**Selection of crystals of two elements by maximum zone-centre phonon frequency without LO shift**

Which of 9 crystals of two elements has a maximum zone-centre phonon frequency without LO shift of 440.8 cm⁻¹, within a tolerance of 20.0 cm⁻¹? To answer this, the maximum zone-centre phonon frequency without LO shift is computed for each candidate in turn with HSEsol in the unnamed code. The candidates and their known values of the mean atomic mass are presented in the following table.

```
candidate,structure,mean atomic mass (u)
NbS,NiAs type,62.48
IrMo,Pmma,144.09
ZrCo,CsCl type,75.08
Hf2N,CdI2 type,123.66
AlRu,CsCl type,64.03
NbN,WC type,53.46
Ta2Ru,I4/mmm,154.32
PtRu3,Cu3Au type,124.57
SiC,P3m1,20.05
```

The choice of candidates rests on earlier findings for crystals of two elements, according to which their mean atomic masses and maximum zone-centre phonon frequencies without LO shift mostly vary in opposite directions. The initial candidate, AlRu, gives a value of 325.7 cm⁻¹. As the result is too low, NbN is chosen next, its mean atomic mass of 53.46 u being lower. It produces 577.9 cm⁻¹. Joining the last two results by a straight line indicates a mean atomic mass of roughly 59.21 u for the target. The nearest remaining candidate is NbS (62.48 u), which gives 409.8 cm⁻¹. The search ended without a match. The results obtained and the rule that guided the search indicate that the sought crystal would have a mean atomic mass between 53.46 u and 62.48 u, yet none of the remaining candidates falls within that range. The closest result was that of NbS, at 409.8 cm⁻¹.